Target: an elastic constant C44 of 49.91 GPa, within 4.00 GPa, among 12 crystals of two elements. Candidates are run one by one with PET-OMAD-S in UPET.

Candidates and their mean nearest-neighbour distance, known from earlier calculations:

```
candidate            mean nearest-neighbour distance (Å)
NiSi2 (fluorite)                                   2.336
TaAs2 (I4/mmm)                                     2.736
LiTl (CsCl type)                                   2.958
Mg3Sn (Cu3Au type)                                 3.134
LaCu (CsCl type)                                   3.098
AlMo3 (Pm-3n)                                      2.532
NbW2 (cubic Laves)                                 2.779
LiSb (P4/mmm)                                      3.070
SrPd5 (P6/mmm)                                     2.743
CaPd2 (cubic Laves)                                2.844
V4W3 (I4/mmm)                                      2.624
Rb3As (P6_3/mmc)                                   3.492
```

Earlier results show a pattern for crystals of two elements. Those with a larger mean nearest-neighbour distance mostly have a lower elastic constant C44, which guides the next pick. For AlMo3, the first candidate, the result is 112.99 GPa. Too high, so next is LaCu, with its larger mean nearest-neighbour distance (3.098 Å). It comes out at 18.36 GPa. Joining the last two results by a straight line points to a mean nearest-neighbour distance of about 2.909 Å. Among the rest, LiTl, at 2.958 Å, is closest. Its result is 23.77 GPa. The result falls short, so the search moves to a smaller mean nearest-neighbour distance: TaAs2 (2.736 Å) yields 72.88 GPa. A straight line through the last two results puts the target at a mean nearest-neighbour distance of about 2.840 Å. Of those left, CaPd2 comes nearest (2.844 Å) and gives 50.43 GPa. With this result the search is complete: this crystal meets 49.91 GPa.